The aim is to find the pressure at which W3MoS8 (P-6m2) has a mean nearest-neighbour distance of 2.411 Å, within 0.001 Å. Each run is a GFN1-xTB calculation in tblite. A run can be set up at 0, 2, 4 and 8 GPa, but not at any other setting.

The first run, at 0 GPa, gives 2.424 Å. The current result is too high, and pressure usually brings the atoms closer together. The search therefore continues with 2 GPa, which gives 2.417 Å.

By a linear estimate from the last two runs, the target lies at about 3.7 GPa. The next run uses the nearest setting, 4 GPa, and gives 2.411 Å. This is within the tolerance, and the search ends after three runs.